Using PBEsol in VASP 6.6.1, we look for the biaxial strain in the (100) plane that brings the density of Hf3CoRu2B3 (Amm2) to 12.58 g/cm³, with a tolerance of 0.02 g/cm³. The available settings are limited to -1, 0, +1 and +2 %.

The first calculation is done at 0 %. It comes out at 12.44 g/cm³. Our current value is too low, and stretching a crystal usually lowers its density. The search therefore moves to -1 %, which gives 12.58 g/cm³. The result falls within the tolerance, so the search is finished after two runs.